Calculations with PET-MAD-S 1.6 in UPET are used to locate the pressure at which the lattice parameter c of GaNi2Cu2Ag3 (Pmmm) reaches 7.089 Å to within 0.010 Å. Runs are limited to 0, 3, 6, 9 and 12 GPa, and no intermediate settings are available.

Starting at 9 GPa, we obtain 7.047 Å. So far the value is too low. It is known that pressure usually shortens the lattice parameters. The search therefore moves to 3 GPa, which gives 7.148 Å. From the last two runs, a linear estimate puts the target at roughly 6.5 GPa. The run at 6 GPa, the nearest available setting, gives 7.095 Å. This agrees with the target of 7.089 Å within the tolerance, and the search ends after three runs.